**Locating a target mean nearest-neighbour distance among crystals of space group I-42m**

The search concerns 10 crystals of space group I-42m, of which one with a mean nearest-neighbour distance of 2.0488 Å (within 0.0200 Å) is wanted. Each mean nearest-neighbour distance is calculated separately with PET-OMAD-S+D3(BJ) in UPET 0.3.1.

Known values of the mean atomic mass are given for all candidates in the following table.

```
candidate   mean atomic mass (u)
MgCu2SnSe4                  73.2
Mg2AlAgS4                   39.0
ZnGa2S4                     47.6
Al2GaInN4                   36.8
TiSn3O8                     44.3
ZnCu2GeSe4                  72.6
Cu2ZnSnSe4                  78.4
CdCu2SnSe4                  84.3
In4GeSb2Te                 112.9
SrCaTi2O6                   31.9
```

The choice is guided by earlier results for crystals of space group I-42m, in which those with a higher mean atomic mass mostly have a larger mean nearest-neighbour distance.

The first candidate is Mg2AlAgS4, for which a mean nearest-neighbour distance of 2.3184 Å is obtained. This is too high, so a crystal with a lower mean atomic mass is taken next: SrCaTi2O6, with 31.9 u. It gives 2.0413 Å. The target is met by this crystal, so no further candidates are examined.